Tuning the lattice parameter c of Al2In3As5 (Imm2) by share of As replaced by P

This section determines the share of As replaced by P at which the lattice parameter c of Al2In3As5 (Imm2) reaches 5.81 Å, within 0.01 Å, using PBE calculations in VASP. Calculations are available only at the settings 0, 20, 60, 80 and 100 %.

A first calculation at 0 % yields 5.99 Å. The value from the first run, made at the end of the available range, is too high. The search accordingly moves to the settings that remain on one side, beginning with 60 %, which gives 5.86 Å. Following a straight line through the two latest results leads to about 83 %. The nearest setting, 80 %, produces 5.81 Å. This value lies within the tolerance of the target, so the search stops here.

The runs described above are listed below in the order in which they were performed.

| share replaced (%) | c (Å) |
|---|---|
| 0 | 5.99 |
| 60 | 5.86 |
| 80 | 5.81 |